I look for a maximum zone-centre phonon frequency without LO shift of 280.3 cm⁻¹, within 7.0 cm⁻¹, among 11 crystals of three elements. Each candidate is calculated separately with PET-OMat-S in UPET.

The mean nearest-neighbour distance of every candidate is already known from earlier calculations. I list them here.

| candidate | mean nearest-neighbour distance (Å) |
|---|---|
| Al5CoRh4 (P4/m) | 2.5463 |
| Zn2AlCu3 (P4/mmm) | 2.5591 |
| CaZrNi10 (P6/mmm) | 2.4648 |
| Cd2TeS (P-4m2) | 2.6712 |
| Co2CuAg3 (P2/m) | 2.5975 |
| Ga7Sb6P (R3m) | 2.6199 |
| NiPtIr2 (Pmmm) | 2.6373 |
| Hf2TaC3 (Immm) | 2.2764 |
| VCoSi (half-Heusler) | 2.3471 |
| MnFe2Co (R3m) | 2.4369 |
| Ni2AuSn (F-43m) | 2.7003 |

My choice follows earlier results for crystals of three elements, in which the maximum zone-centre phonon frequency without LO shift is mostly lower where the mean nearest-neighbour distance is larger.

First candidate: Co2CuAg3. Result: 211.4 cm⁻¹. Too low a result was obtained, and the next candidate, Al5CoRh4, was picked for its smaller mean nearest-neighbour distance of 2.5463 Å. Its result is 378.4 cm⁻¹. Linear estimate: the target lies near a mean nearest-neighbour distance of 2.5764 Å. The closest remaining candidate is Zn2AlCu3 (2.5591 Å), which gives 282.4 cm⁻¹. This crystal meets the target. Done after three runs.